**Matching a specified transverse speed of sound among crystals that contain gallium**

The question is which of 13 crystals that contain gallium has a transverse speed of sound equal to 3.62 km/s to within 0.07 km/s. Candidates are calculated one after another with MACE-MPA-0+D3(BJ), using MACE. For each candidate, the volume per atom from earlier calculations is as follows.

```
candidate            volume per atom (Å³)
Sc2GaInO6 (R-3)                      12.2
GaAlP2 (Pmn2_1)                      20.3
LuAl2GaO6 (R3)                        9.9
CaAlGa3O7 (P1)                       13.4
Sc5GaN6 (P-6m2)                      12.8
MgZn2GaInO6 (Pm)                     12.1
AlGaAu2O4 (R-3m)                     11.7
GaAlAs2 (P3m1)                       22.9
Al3Ga3SbAs5 (Cm)                     23.7
GaIn3Bi2As2 (P-4m2)                  31.7
GaInCu2O4 (P-3m1)                    12.6
AlGaInSb3 (P3m1)                     30.6
GaAlSb2 (Cm)                         28.8
```

For crystals that contain gallium, earlier results indicate that volume per atom and transverse speed of sound mostly move in opposite directions: a larger volume per atom goes with a lower transverse speed of sound. This relation is used to select candidates. The search begins with AlGaInSb3, which gives 2.05 km/s. The value is too low. Sc5GaN6, with its smaller volume per atom of 12.8 Å³, is calculated next and yields 4.31 km/s. Linear estimate: target at volume per atom ≈ 18.2 Å³. Nearest remaining candidate: GaAlP2, volume per atom 20.3 Å³. Result: 3.58 km/s. The value lies within the tolerance around the target of 3.62 km/s, so this crystal is the one sought.